### Searching crystals that contain indium for a target maximum zone-centre phonon frequency without LO shift

This search goes through 9 crystals that contain indium one at a time, calculating the maximum zone-centre phonon frequency without LO shift with GFN1-xTB in tblite 0.8.0, until one reaches 330.69 cm⁻¹ within 6.00 cm⁻¹.

From earlier calculations, the candidates have the following volumes per atom:

```
candidate   structure  volume per atom (Å³)
GaIn6P7           R3m                  25.9
In7SbAs5P         R3m                  28.7
Ga3InAsN3        P3m1                  16.4
GaIn3P4           R3m                  25.3
In6SbAs2P3       P31m                  28.1
GaInAsP3         P3m1                  22.7
Al2GaInP4        P3m1                  22.8
InB7As3P5          Cm                  13.8
In5As2P3          R3m                  27.1
```

Earlier results for crystals that contain indium suggest that the maximum zone-centre phonon frequency without LO shift is mostly lower where the volume per atom is larger, and the search uses this as a guide.

1. Starting with GaIn6P7, we obtain 361.78 cm⁻¹.
2. The result is above the target, so we moved to In6SbAs2P3, whose volume per atom is larger at 28.1 Å³. It gives 326.52 cm⁻¹.

That identifies the crystal sought, and no further candidates are needed.